Finding the biaxial strain in the (001) plane that gives RuMoN2 (Cmc2_1) a chosen density of states near the Fermi level

For RuMoN2 (Cmc2_1), we look for the biaxial strain in the (001) plane at which the density of states near the Fermi level comes to 0.61 states/eV per atom, within 0.01 states/eV per atom. Each run is a calculation with PBE in GPAW. Calculations are available only at the following settings: -2, -1, 0, +1 and +2 %.

A first run at -2 % yields 0.55 states/eV per atom. Since the first run already sat at one end of the range of settings and its value was too low, the remaining candidates all lie on one side of it. Of these, -1 % comes next, and it gives 0.58 states/eV per atom. If we draw a straight line through the last two results, it meets the target near 0.0 %. We run at 0 %, the closest setting available, and obtain 0.62 states/eV per atom. This is within the tolerance of the target, so the search ends here.